## What biaxial strain in the (100) plane gives Al7Cu3Ir2Ru2 (P4mm) the density we are after

To find the biaxial strain in the (100) plane at which Al7Cu3Ir2Ru2 (P4mm) has a density of 8.620 g/cm³ (within 0.020 g/cm³), I did a series of PET-OMAD-S runs with UPET. Bear in mind that the only settings available for runs are -2.4, -1.2, 0, +1.2 and +2.4 %.

A first calculation at 0 % came out at 8.770 g/cm³.

So far the value had come out too high. As stretching a crystal usually lowers its density, the sensible next step was +1.2 %, and that run gave 8.665 g/cm³.

That step went the right way but not far enough, so I went further, to +2.4 %, which gave 8.555 g/cm³.

So the search ends without a match. The target, 8.620 g/cm³, falls between the results for the neighbouring settings +1.2 % and +2.4 %, and neither is within the tolerance. The closest result is 8.665 g/cm³, for +1.2 %. On a straight line between the two, the target would be met at about +1.7 %.